Target: bulk modulus of 84 GPa, within 2 GPa, among 12 crystals of space group P4/mmm that contain oxygen. Method SevenNet-l3i5, program SevenNet, one candidate per run.

For reference, the formation energy of each candidate, known from previous calculations, is tabulated here.

| candidate | formation energy (eV/atom) |
|---|---|
| BaTaNO2 | -2.3131 |
| La2AlGaO6 | -2.9609 |
| NaYSi2O6 | -2.6706 |
| TiNbPb2O6 | -2.1192 |
| ZrGe2SnO6 | -1.4540 |
| BaTaPO2 | -1.9574 |
| Sr2ZrSnO6 | -2.6924 |
| CsZr2BiO6 | -2.3991 |
| KLaTa2O6 | -2.7828 |
| Sr2ZrPbO6 | -2.4038 |
| LiInO | -1.1295 |
| RbLiTa2O6 | -2.5592 |

For crystals of space group P4/mmm that contain oxygen, a higher formation energy has mostly been found together with a lower bulk modulus in earlier results. The next candidate was selected on this basis.

Starting with TiNbPb2O6, a bulk modulus of 161 GPa is obtained.

Above target, hence a candidate with a higher formation energy: LiInO (formation energy -1.1295 eV/atom) gives 85 GPa.

The crystal sought is therefore this one. No further candidates were examined.